Adjusting biaxial strain in the (001) plane to obtain a given maximum atomic spin moment for MnCoTe2 (Pmma)

For MnCoTe2 (Pmma), we seek the biaxial strain in the (001) plane that brings the maximum atomic spin moment to 2.33 μB, allowing a deviation of 0.02 μB. The values come from VASP calculations with PBEsol. Calculations are available at -3, -2, -1 and 0 % and at no other settings.

At 0 %, the starting point, the result is 2.63 μB. Too high a value from the first run, made at the end of the available range, leaves only one direction open. The next run therefore uses -2 % and gives 2.37 μB. Still short of the target after a step in the correct direction, the search continues at -3 %, which gives 2.26 μB. No available setting meets the target of 2.33 μB within the tolerance. It lies between the results for -3 % and -2 %, which are neighbours, and the nearer one is -2 %, giving 2.37 μB. Joining the two results by a straight line gives about -2.4 %.